## Target formation energy across crystals that contain strontium

One at a time, 16 crystals that contain strontium are calculated with r2SCAN+rVV10 in the unnamed plane-wave code until one reaches a formation energy of -3.425 eV/atom, within 0.100 eV/atom.

The table lists the volume per atom for each candidate, taken from earlier calculations.

```
candidate               volume per atom (Å³)
BaSrTi2O6 (Pmm2)                       12.30
Sr2TiSnO6 (Fm-3m)                      12.55
SrAlGaSe4 (P4/nbm)                     26.48
Sr2Ti2P2OF2 (I4/mmm)                   16.81
Sr2HfNbO6 (P4/mmm)                     13.47
BaSrSi4 (C222_1)                       24.16
BaSrNi2S6 (P-6m2)                      20.58
Sr3SiO (Pnma)                          25.34
SrCoF6 (R-3m)                          12.37
Sr2NbBiO6 (Amm2)                       22.42
Sr2CaZn2Sb2O8 (I4/mmm)                 14.23
SrNb2PbO6 (Fm-3m)                      13.16
Ba3SrO4 (Pm-3m)                        20.10
SrLaTi2O6 (I-42m)                      11.94
Sr3TaNb2O9 (P-3m1)                     13.06
SrGeCO (P3m1)                          18.86
```

Within crystals that contain strontium, earlier results indicate that the formation energy is mostly higher where the volume per atom is larger. This guides which candidate comes next.

The search starts with Sr3TaNb2O9, which gives -3.173 eV/atom. The value exceeds the target, which points to a smaller volume per atom. SrLaTi2O6, with 11.94 Å³, gives -3.596 eV/atom. The last two results, joined by a straight line, place the target at a volume per atom of about 12.39 Å³. SrCoF6, at 12.37 Å³, is nearest and gives -2.809 eV/atom. Too high, so the search moves to a smaller volume per atom and takes BaSrTi2O6 (12.30 Å³), which yields -3.516 eV/atom. This crystal fits the target, and no further candidates are needed.